Search over 10 crystals that contain aluminium for a band gap of 5.11 eV, within 0.10 eV. Method: G0W0@HSE06. Program: VASP 6.6.1. One candidate per run. Structures were relaxed with r2SCAN before these calculations. For every candidate, the mean atomic mass is already known. It is listed below.

| candidate | structure | mean atomic mass (u) |
|---|---|---|
| AlAuSe2 | I-42d | 95.5 |
| Al2TeSe4 | I4/m | 71.1 |
| Al2TeS2 | I4_1md | 49.1 |
| Al3SbAs2 | I-4m2 | 58.8 |
| LiAlO2 | R3m | 16.5 |
| Al3As2P | I-4m2 | 43.6 |
| Li3Al2GaO6 | Cm | 20.0 |
| Sc2AlInN4 | Cm | 36.0 |
| AlInAsP | P3m1 | 61.9 |
| MgAlGaO4 | Cm | 26.4 |

For crystals that contain aluminium, earlier results indicate that the band gap is mostly smaller where the mean atomic mass is higher. The search uses this to decide which candidate to try. The search starts with Li3Al2GaO6. The result is 4.54 eV. The result is below the target. LiAlO2 has a lower mean atomic mass (16.5 u) and is tried next. It gives 5.18 eV. This is the crystal searched for. The search ends.